Goal: find the biaxial strain in the (001) plane at which Ga3AlN4 (Cm) has a band gap of 2.328 eV within 0.020 eV, using PBEsol calculations in GPAW. All crystal structures had been relaxed with PBE before these calculations. Sampling is restricted to -1, 0, +1 and +2 %, with nothing in between.

With 0 % as the starting point, the value is 2.271 eV.
That is too low, and one run does not show which way to go, so a second run follows at +1 %. It gives 2.129 eV.
Since the last step moved away from the target, the next run is at -1 % on the other side, giving 2.324 eV.
The target of 2.328 eV is met within the tolerance, and the search is complete after three runs.